The aim is to find the pressure at which CaCO3 (R-3c) has a volume per atom of 11.6 Å³, to within 0.1 Å³. I use SevenNet-0+D3(BJ) in SevenNet. I can run calculations only at the following settings: 0, 2.5, 5 and 7.5 GPa.

Starting at 0 GPa, I get 12.4 Å³. The value so far is too high. Since pressure lowers the volume per atom, I moved to 5 GPa, which gives 11.6 Å³. The value is close enough to 11.6 Å³, so I end the search after two runs.